The question here was which of the 12 crystals that contain titanium reaches a longitudinal speed of sound of 6.3 km/s to within 0.1 km/s. I used MACE-MPA-0 in MACE and calculated the candidates one after the other. I started from earlier calculations of the volume per atom, which I collected for all candidates in this table:

```
candidate      structure  volume per atom (Å³)
ZrHf2TiN4           C2/m                 11.38
KLaTiRuO6           P4mm                 12.48
ZrTi2PtSi4            Pm                 15.41
Ti2SnPb3O9          P4mm                 14.64
HfTi5N6             C2/m                  9.98
TiCo           CsCl type                 13.27
NaTiSnBiO6            R3                 12.70
Ba4Zr2HfTiO12     I4/mmm                 14.71
Ti3Nb2C2N3           R3m                 10.32
Ti3Nb2N5          I4/mmm                 10.14
Ti3Nb2C2N3          Imm2                 10.33
Hf2Ti4SiGeO16       I222                 11.84
```

My choice was guided by a trend in earlier results for crystals that contain titanium: those with a larger volume per atom mostly have a lower longitudinal speed of sound.

My first calculation was for Ti3Nb2C2N3 (R3m), with a result of 8.9 km/s. Because the result was too high, I looked for a larger volume per atom and chose Ti2SnPb3O9 at 14.64 Å³. I got 3.9 km/s. I drew a straight line through my last two results, which reaches the target at a volume per atom of roughly 12.57 Å³. I therefore chose KLaTiRuO6, whose volume per atom is 12.48 Å³, and got 6.8 km/s. A linear estimate from the last two results pointed to a volume per atom of about 12.85 Å³. I picked NaTiSnBiO6, with 12.70 Å³, as the closest remaining crystal and obtained 5.7 km/s. In the end, the search gave no crystal in the range I needed. My results and the search rule placed the wanted volume per atom between 12.48 Å³ and 12.70 Å³, and none of the candidates still open to me has a value there. The nearest result I obtained belongs to KLaTiRuO6, with 6.8 km/s.